Here there are 9 crystals of space group R-3 that contain selenium, and the goal is the one whose density comes to 5.365 g/cm³, within 0.100 g/cm³. Each candidate is calculated separately with r2SCAN, using the unnamed plane-wave code.

Here is the mean atomic mass for each candidate, known before we start:

```
candidate  mean atomic mass (u)
ZnGeSe3                   74.98
MgHfSe3                   87.94
MgSnSe3                   75.99
MgTiSe3                   61.82
Pd3PtSe8                  95.51
PdPt3Se8                 110.29
MgGeSe3                   66.77
AlGaSe3                   66.72
MgSiSe3                   57.86
```

Earlier results for crystals of space group R-3 that contain selenium show that a higher mean atomic mass mostly goes with a higher density, and we use that to pick the next candidate.

Beginning with MgTiSe3, we get a density of 4.615 g/cm³. Since that is too low, AlGaSe3, with a higher mean atomic mass of 66.72 u, is next. Result: 5.263 g/cm³. Following a straight line through the last two results lands at a mean atomic mass near 67.49 u. MgGeSe3, at 66.77 u, is the nearest remaining match, and it gives 4.921 g/cm³. The rule of thumb let us down with MgGeSe3, whose result moved away from the target. The mean atomic mass is only part of the picture, and we continue. Since that is too low, ZnGeSe3, with a higher mean atomic mass of 74.98 u, is next. Result: 5.324 g/cm³. With that result, close to 5.365 g/cm³, this crystal is the one the search was looking for.